## Finding a crystal with a target minimum direct gap among crystals of three elements

Which of 14 crystals of three elements has a minimum direct gap of 2.50 eV, within 0.20 eV? We calculate the minimum direct gap for one candidate at a time, with SG4 in VASP. We start from the volume per atom values of the candidates, which come from earlier calculations:

```
candidate                  volume per atom (Å³)
HfTiO4 (I-4m2)                           12.573
LaLuO3 (Pnma)                            14.426
SrSiO3 (cubic perovskite)                 9.763
AlAgTe2 (P-4m2)                          29.793
Cd2GeO4 (I-42d)                          14.411
AlInS2 (C2/c)                            22.759
Ga3InP4 (P-43m)                          21.201
ZrSiO4 (I4_1/amd)                        10.903
LuIn3C3 (P6_3/mmc)                       15.629
MgCd4Te5 (R3m)                           34.034
AlCuS2 (Pmn2_1)                          18.058
MgZn2O3 (P-3m1)                           9.611
AlAgO2 (R-3m)                            10.933
SrGeO3 (cubic perovskite)                11.030
```

Among crystals of three elements, a larger volume per atom mostly goes with a smaller minimum direct gap, according to earlier results. This helps us choose. We start with ZrSiO4. Its minimum direct gap comes out as 4.98 eV. Too high. We pick a crystal with a larger volume per atom, AlInS2 (22.759 Å³), and get 0.63 eV. A straight line through the last two results puts the target at a volume per atom of about 17.662 Å³. Of the crystals left, AlCuS2 (18.058 Å³) comes nearest, and it gives 0.40 eV. This is a step in the wrong direction: AlCuS2 breaks the rule of thumb. More than volume per atom matters here, and we keep looking. Since the value is too low, the next candidate has a smaller volume per atom: AlAgO2 with 10.933 Å³, giving 2.84 eV. Fitting a straight line to the last two points suggests a volume per atom of about 11.926 Å³. The candidate closest to that is HfTiO4 (12.573 Å³): 2.52 eV. This crystal meets the target within the tolerance, and the search ends after five runs.